For 12 films with (001) faces, an electron affinity of 4.984 eV is sought, within 0.090 eV. One candidate at a time is calculated, using PW91 in GPAW. Before these calculations, the structures had been relaxed with PBEsol. The band gap of each candidate is known from earlier calculations. The values are listed below.

| candidate | crystal structure | film | band gap (eV) |
|---|---|---|---|
| Li2HIO(001) | Pnma | 13.0 Å | 3.839 |
| Ti2SeO3(001) | – | 9 Å, Se at the surface | 1.656 |
| Si(001) | diamond | 21.7 Å, H-capped | 0.809 |
| TeO2(001) | – | 9 Å, Te at the surface | 2.437 |
| ZnO(001) | rock salt | 6.4 Å | 0.804 |
| Ti2SO3(001) | – | 9 Å, S at the surface | 1.997 |
| Si2Te3O10(001) | – | 9 Å, Si at the surface | 3.337 |
| TiO2(001) | – | 9 Å, O at the surface | 2.670 |
| MnO2(001) | rutile | 5.7 Å | 0.167 |
| SiO2(001) | P4_32_12 | 9.1 Å | 3.449 |
| PbTe(001) | rock salt | 16.1 Å | 0.861 |
| Te3Se2O10(001) | – | 9 Å, Se at the surface | 2.379 |

Earlier results for films with (001) faces show that those with a larger band gap mostly have a smaller electron affinity. This is used to guide the choice.

The search begins with SiO2(001). It gives 4.222 eV. Too low a value is found. Next comes TiO2(001), whose band gap is smaller, at 2.670 eV. The result is 3.998 eV. The rule of thumb fails for TiO2(001). Its result lies further from the target. The band gap alone is not enough. The search proceeds. To raise the result, we selected Ti2SeO3(001), whose band gap of 1.656 eV was smaller, and obtained 5.033 eV. The target of 4.984 eV is met by this crystal. The search stops here.